The aim is to find which of 17 crystals that contain sulfur has a band gap of 1.67 eV to within 0.08 eV. Candidates are taken one at a time and calculated with PBEsol in GPAW 26.7.0 with local orbitals. All structures used here were first relaxed with HSE06.

Below are the candidates together with their known mean atomic mass.

```
candidate,mean atomic mass (u)
InAgS2 (I-42d),72
CuAgHgGeS4 (I-4),72
ScInCu2S4 (P222_1),52
MgPb2SeS2 (I4/mmm),97
BeAg2SiS4 (P1),48
ZnS (P6_3mc),49
Li2ScInS4 (P222_1),38
AlAuHg2S4 (I-42m),94
Cu2ZnSnS4 (I-4),55
BeAg2SiS4 (I-4),48
ScInAu2S4 (P222_1),85
CdAg2SiSe2S2 (C2),72
NaAlHg2S4 (I-42m),72
BeAg2SiS4 (C2),48
AlAgHg2S4 (I-42m),83
MgSn2SeS2 (I4/mmm),67
ScAgS2 (I-42d),54
```

In crystals that contain sulfur, as earlier results show, the band gap mostly decreases as the mean atomic mass becomes higher. This served as our guide in the search.

1. For ScInAu2S4, the first candidate, the calculated band gap is 1.24 eV.
2. Since the value is too low, the next choice is InAgS2, with a lower mean atomic mass of 72 u. Its result is 0.34 eV.
3. InAgS2 did not behave as the rule of thumb predicts, so the mean atomic mass is not all that counts. The search continues from here. To bring the value up, we take Li2ScInS4, which has a lower mean atomic mass (38 u). This gives 2.62 eV.
4. The next candidate is chosen with a straight line through the last two results, which meets the target at a mean atomic mass of about 52 u. This is closest to ScInCu2S4 (52 u), which gives 0.90 eV.
5. The result is below the target. We therefore pick BeAg2SiS4 (P1), whose mean atomic mass is lower at 48 u, and obtain 1.65 eV.

That matches the target of 1.67 eV, and the search stops after five runs.